At what biaxial strain in the (0001) plane does the volume per atom of V2GaC (P6_3/mmc) reach 11.79 Å³, to within 0.02 Å³? We answer this with r2SCAN calculations in the unnamed plane-wave code. Since calculations could be done at -1, 0, +1 and +2 % only, the question must be answered among these values.

The first run, at -1 %, gives 11.63 Å³. 0 % is the next choice: the value is too low, and stretching a crystal usually gives it more volume. It yields 11.78 Å³. That is close enough to 11.79 Å³, and the search stops after two runs.